The aim is to find, among 15 crystals that contain gallium, one with a maximum zone-centre phonon frequency without LO shift of 434.69 cm⁻¹ (tolerance 20.00 cm⁻¹). Each candidate is calculated in turn with PBEsol in GPAW 26.7.0.

The mean atomic mass is already known for all candidates:

| candidate | mean atomic mass (u) |
|---|---|
| Ga3In2As5 (C2) | 81.3 |
| GaAl3As4 (Amm2) | 56.3 |
| SrLi3GaTe4 (P-43m) | 76.5 |
| MgGaHC (P4/mmm) | 26.8 |
| Ga3SbS4 (I4/mmm) | 57.4 |
| LiGaSi (half-Heusler) | 34.9 |
| Li2GaPd (F-43m) | 47.5 |
| GaSb (wurtzite) | 95.7 |
| Ga4AsP3 (P-4m2) | 55.8 |
| GaAgC (half-Heusler) | 63.2 |
| GaBSbAs (P3m1) | 69.3 |
| Y2GaAg (P4/mmm) | 88.9 |
| Li2GaAu (F-43m) | 70.1 |
| Sr2CaGa3Si3H3 (R3) | 42.6 |
| Ga6SbAs5 (P31m) | 76.2 |

For crystals that contain gallium, earlier results mostly pair a higher mean atomic mass with a lower maximum zone-centre phonon frequency without LO shift, and this guides the search.

First up is Ga6SbAs5: 272.01 cm⁻¹.

Too low. Next is GaAgC, with the lower mean atomic mass of 63.2 u, giving 163.15 cm⁻¹.

GaAgC took the value further from the target despite its mean atomic mass, so the rule of thumb has limits here. We continue. Since the value is too low, we pick Sr2CaGa3Si3H3 with its lower mean atomic mass (42.6 u) and obtain 1119.84 cm⁻¹.

From a straight line through the last two points, the mean atomic mass should be near 57.4 u. We choose Ga3SbS4, with 57.4 u, and obtain 199.48 cm⁻¹.

A linear estimate from the last two results points to a mean atomic mass near 53.6 u, so we take Ga4AsP3 (55.8 u), the nearest remaining, and get 380.69 cm⁻¹.

Below the target, hence Li2GaPd next, whose mean atomic mass of 47.5 u is lower. Result: 427.91 cm⁻¹.

That matches 434.69 cm⁻¹ within tolerance, and this crystal is the one looked for, found after six runs.